We want to find the strain along [1-100] under uniaxial stress at which the mean nearest-neighbour distance of SiSn (wurtzite) reaches 2.5952 Å, within 0.0009 Å. To answer this, we run PBEsol calculations in VASP. We are restricted here to a fixed set of settings, namely -1, 0, +1 and +2 %.

Our starting point is 0 %. There the result is 2.5917 Å.

We know that stretching a crystal usually moves its atoms apart. With the current value too low, this points to +1 % as the next setting, and the run there gives 2.5955 Å.

That lies close enough to the target of 2.5952 Å, and the search is complete after two runs.

By interpolation between the runs, the exact value 2.5952 Å corresponds to about +0.92 %.